**Finding the share of Y replaced by Al at which YScN2 (C2) reaches a target mean nearest-neighbour distance**

Question: at which share of Y replaced by Al does the mean nearest-neighbour distance of YScN2 (C2) reach 2.283 Å, within 0.010 Å? Calculations with PET-OMat-S+D3(BJ) in UPET answer it. Runs are possible only at 0, 33.3, 66.7 and 100 %.

The first try uses 33.3 % and yields 2.180 Å. The value lies below the target, and a single point gives no direction. We therefore try 66.7 % and get 2.098 Å. The value moved away from the target. We turn around and try 0 %, which gives 2.281 Å. That is within the tolerance. The search ends after three runs.